# Bismuth-doped crystals that contain sulfur screened for a target substitution energy

This search covers 8 bismuth-doped crystals that contain sulfur. The goal is a substitution energy of 1.86 eV, within 0.20 eV. Candidates are calculated one at a time with PBE+D3(BJ) in VASP 6.6.1. Earlier calculations give the change in volume per atom of every candidate. These values are listed below.

| candidate | crystal structure | defect | change in volume (%) |
|---|---|---|---|
| Pt2TeSe2S | Pm | Bi-doped, cell of 24 atoms | 1.128 |
| HfTiSn2S8 | Cm | Bi-doped, cell of 24 atoms | 1.669 |
| TiSnTe2S2 | P3m1 | Bi-doped, cell of 24 atoms | 1.554 |
| ZrW3S8 | P-6m2 | Bi-doped, cell of 36 atoms | 2.405 |
| Mo2Se3S | P3m1 | Bi-doped, cell of 24 atoms | 4.495 |
| Mo4TeSeS6 | Pm | Bi-doped, cell of 24 atoms | 2.901 |
| MoTeS | P-3m1 | Bi-doped, cell of 24 atoms | 0.279 |
| TaWSe2S2 | P3m1 | Bi-doped, cell of 36 atoms | 2.584 |

Earlier results for bismuth-doped crystals that contain sulfur show a trend. Those with a larger change in volume per atom mostly have a higher substitution energy. We use this to choose the next candidate. We begin with Bi-doped TaWSe2S2, which gives 4.56 eV. This is too high. So we pick a crystal with a smaller change in volume per atom: Bi-doped Pt2TeSe2S, with 1.128 %. It gives 0.16 eV. A linear estimate from the last two results points to a change in volume per atom near 1.691 %. The closest remaining candidate is Bi-doped HfTiSn2S8 (1.669 %). The result is 0.85 eV. By a straight line through the last two results, we need a change in volume per atom of about 2.461 %. Bi-doped ZrW3S8 has 2.405 %, the nearest value left. Its result is 2.88 eV. Look at the range of change in volume per atom that the search points to. It runs from 1.669 % to 2.405 %. This range follows from the results so far and from the rule that guided the search. None of the remaining candidates lies in it. Of all crystals tried in the four runs, Bi-doped HfTiSn2S8 came nearest, at 0.85 eV. So the search ends without finding the wanted crystal.